Identifying, among crystals that contain selenium, a crystal with a specified shear modulus

To find a crystal with a shear modulus of 65.5 GPa, within 2.0 GPa, among 10 crystals that contain selenium, the candidates are calculated successively with AM05 in VASP 6.6.1.

Earlier calculations provide the mean nearest-neighbour distance for every candidate, as given in the following table.

| candidate | structure | mean nearest-neighbour distance (Å) |
|---|---|---|
| Hg2SeS | P-4m2 | 2.59 |
| CuSe | zinc blende | 2.34 |
| ZnSe | zinc blende | 2.45 |
| WSe3 | ReO3 type | 2.44 |
| Cd2PbSe2S | P-3m1 | 2.82 |
| Zn2SeS | P-4m2 | 2.37 |
| Be4Se3O | P-43m | 1.94 |
| Y2Se3 | P-3m1 | 2.83 |
| BeSe | zinc blende | 2.23 |
| Mg2SeS | P-4m2 | 2.49 |

Previous results for crystals that contain selenium indicate that the shear modulus is mostly lower where the mean nearest-neighbour distance is larger. This relation informs the selection.

The first candidate is Cd2PbSe2S, for which the shear modulus comes out as 27.1 GPa.

Being too low, this value points to a crystal with a smaller mean nearest-neighbour distance. BeSe, with 2.23 Å, is calculated next and gives 53.8 GPa.

Drawing a straight line through the two most recent results, the target corresponds to a mean nearest-neighbour distance of approximately 1.97 Å. The closest remaining candidate is Be4Se3O, at 1.94 Å, which gives 65.6 GPa.

Accordingly, this is the crystal that was looked for, and no further candidates need be examined.